At which pressure does the lattice parameter c of ZnH6C2 (P2_1/c) reach 6.86 Å, within 0.02 Å? To answer this I ran calculations with rVV10 in VASP. Only the settings 1, 2, 3 and 4 GPa can be run, and no values in between.

At 2 GPa, the first calculation gave 6.95 Å. It is known that pressure usually shortens the lattice parameters. As the value was too high, the next run used 4 GPa, and the result was 6.77 Å. On a straight line through the two latest runs, the target falls at about 3.0 GPa. The run at 3 GPa, the closest available, gave 6.85 Å. As this is within the tolerance, no further runs were needed. The search took three runs in total.